Search over pressure for a target lattice parameter a in Rb2S (antifluorite)

Calculations with LDA in VASP were used to establish at which pressure the lattice parameter a of Rb2S (antifluorite) comes to 7.075 Å, with a tolerance of 0.030 Å. Of all conceivable settings, runs are possible only at 0, 2, 4, 6 and 8 GPa.

The first setting tested was 0 GPa, giving 7.533 Å. It is known that pressure usually shortens the lattice parameters. Because the current value is too high, 4 GPa was chosen next, and it yielded 7.189 Å. From a straight line through the last two points, the target is expected at approximately 5.3 GPa, so the nearest available setting, 6 GPa, was used next, giving 7.074 Å. This is within the tolerance of the target, and the search was ended after three runs.